The question here is which biaxial strain in the plane normal to [001] gives ZnS (wurtzite) a width of the top valence band of 1.95 eV, to within 0.02 eV. Calculations with PBE, run in the unnamed code, are used to answer it. Calculations are available only at the following settings: -4.65, -2.77, -1.34, -1.22, 0 and +1.14 %.

Starting at -1.34 %, the result is 2.14 eV. This is too high. One run does not show which way to move, so a second run is made at -4.65 %. It gives 2.43 eV.

A straight line through the last two runs reaches the target at about +0.83 %. The nearest available setting is +1.14 %, which gives 1.95 eV. This value satisfies the tolerance, so the protocol stops at this point.